Problem: determine the thickness of a film with (001) faces that gives Ta3N5 (Cmcm) a band gap of 1.537 eV ± 0.004 eV. Method: r2SCAN, as run in VASP 6.6.1. The structures were not relaxed with the method used here but were obtained earlier with PBE. The admissible settings are 5.2, 10.3, 15.5 and 20.7 Å, and no values between them are computed.

A first calculation at 20.7 Å gives 1.563 eV. An extreme setting was used first, and the value it produced is above the target. Because no setting lies further out, the search proceeds inward to 15.5 Å, which gives 1.549 eV.

Since the last step did not go far enough, the search proceeds to 10.3 Å, where the result is 1.539 eV. Since this value is within the tolerance, no further run is needed. In total, the search took three runs.